Sought is the biaxial strain in the plane normal to [111] at which CsPbBr3 (cubic perovskite) has an energy above the undeformed crystal of 3.5 meV/atom, within 0.2 meV/atom. Calculations with PBE in the unnamed plane-wave code are used. Calculations can be carried out only at -2.5, -2, -1.5, -1 and -0.5 %.

The first run, at -1 %, gives 0.5 meV/atom. It is known that the energy rises as the crystal is deformed further. With the current value too low, -2 % was therefore chosen next, and 2.2 meV/atom was obtained.

Continuing in the same direction, a run at -2.5 % gives 3.4 meV/atom. The target of 3.5 meV/atom is thus met within the tolerance, and the search is concluded after three runs.